We search 9 crystals that contain copper for one with a transverse speed of sound of 0.8 km/s within 0.1 km/s, calculating transverse speed of sound with r2SCAN in VASP for one candidate at a time. The mean atomic mass of each candidate is known beforehand and listed below.

<table>
<tr><th>candidate</th><th>structure</th><th>mean atomic mass (u)</th></tr>
<tr><td>InCuSe2</td><td>P-4m2</td><td>84</td></tr>
<tr><td>BeCu3S4</td><td>P-43m</td><td>41</td></tr>
<tr><td>GaCuSe2</td><td>I-42d</td><td>73</td></tr>
<tr><td>Cu3PSe4</td><td>P-43m</td><td>67</td></tr>
<tr><td>Sr2CuO3</td><td>Immm</td><td>48</td></tr>
<tr><td>CuPtSb</td><td>half-Heusler</td><td>127</td></tr>
<tr><td>Cu2Se</td><td>antifluorite</td><td>69</td></tr>
<tr><td>ZrAlCu2</td><td>Heusler</td><td>61</td></tr>
<tr><td>LuCuO3</td><td>cubic perovskite</td><td>57</td></tr>
</table>

Among crystals that contain copper, previous calculations indicate that those with a higher mean atomic mass mostly have a lower transverse speed of sound, which is used to select the next candidate.

Starting with Cu3PSe4, the transverse speed of sound is 2.2 km/s. This is above the target, so the next candidate has a higher mean atomic mass: CuPtSb, with a mean atomic mass of 127 u. It gives 0.9 km/s. This crystal meets the criterion. The search ends after two runs.